So for CoPtO2 (R-3m), we're looking for the thickness of a film with (11-20) faces where the density of states near the Fermi level comes out at 0.542 states/eV per atom, within 0.010 states/eV per atom. The runs are PBE, done in GPAW. The choices are 4.3, 5.7, 7.1 and 8.6 Å. Those are the only settings we can run.

We start at 5.7 Å. That gives 0.631 states/eV per atom. That's too high. One run doesn't tell us which way to go. So we try 7.1 Å next. It gives 0.572 states/eV per atom. Good direction. Not enough, though. We push on to 8.6 Å and get 0.546 states/eV per atom. That does it. The value at 8.6 Å is 0.546 states/eV per atom, within range of 0.542 states/eV per atom.